Finding which of the 14 crystals that contain selenium has a Young's modulus of 28.65 GPa, within 3.00 GPa, meant calculating the candidates one after the other, which I did with SevenNet-l3i5 in SevenNet.

Earlier calculations give the volume per atom for every candidate, and I have collected these in the following table.

| candidate | structure | volume per atom (Å³) |
|---|---|---|
| Zn3Te2Se | P6_3mc | 27.699 |
| Ba2CuSe3 | P-6 | 39.774 |
| NaMn2InSe4 | I-42m | 28.563 |
| MgZnAl4Se8 | F-43m | 22.285 |
| Zn5Te2Se2S | R3m | 25.331 |
| Sn2Te3Se | R-3m | 33.782 |
| SnSe | rock salt | 27.833 |
| TiZnSeC | R3m | 19.078 |
| MgZnHg2Se4 | I-42m | 28.084 |
| Zn4HgTeSe4 | Imm2 | 26.149 |
| AlGa2InSe6 | Cm | 26.654 |
| ThFeSe3 | Cmcm | 20.530 |
| Bi8TeSe3O8 | C2/m | 19.497 |
| WSe3O12 | R-3 | 10.621 |

Among crystals that contain selenium, a larger volume per atom has mostly gone with a lower Young's modulus in earlier results, which helped decide which candidate to try.

The first candidate was SnSe, with a Young's modulus of 55.79 GPa.

This was too high, which called for a larger volume per atom. I chose Sn2Te3Se at 33.782 Å³, and the result was 20.02 GPa.

The value fell short, so I went on to NaMn2InSe4, whose volume per atom of 28.563 Å³ is smaller. It came out at 26.43 GPa.

That makes this crystal the one being looked for, and the search stops here.